## Search over biaxial strain in the (0001) plane for a target density of PtBiSb (R3)

This search looks for the biaxial strain in the (0001) plane at which PtBiSb (R3) reaches a density of 12.122 g/cm³, within 0.009 g/cm³. I ran the calculations with r2SCAN in VASP 6.6.1. The available settings are limited to -1.5, -1, -0.5 and 0 %, and I have no runs at any other value.

The first run, at -0.5 %, gave 11.994 g/cm³. The last value was too low. Because stretching a crystal usually lowers its density, I chose -1.5 % for the next run, and it gave 12.117 g/cm³. The result lies within the tolerance of the target, so no further runs are needed.